# WMoTe4 (single layer): setting the work function by means of the strain along a shortest lattice vector under uniaxial stress

A search was made for the strain along a shortest lattice vector under uniaxial stress at which the work function of WMoTe4 (single layer) equals 4.460 eV to within 0.010 eV, using PBE as implemented in VASP. All calculations start from geometries that had been relaxed with PBEsol. Only the settings -2, -1, 0, +1 and +2 % can be examined, as the runs are restricted to these values.

A first run at −1 % produces 4.334 eV.

The result lies below the target. To find out which way to go, a further run at 0 % was performed, which gives 4.386 eV.

Drawing a straight line through the last two points suggests a setting of about +1.4 %. The calculation at +1 %, the nearest possible value, gives 4.455 eV.

This lies within the tolerance, and the search ended there.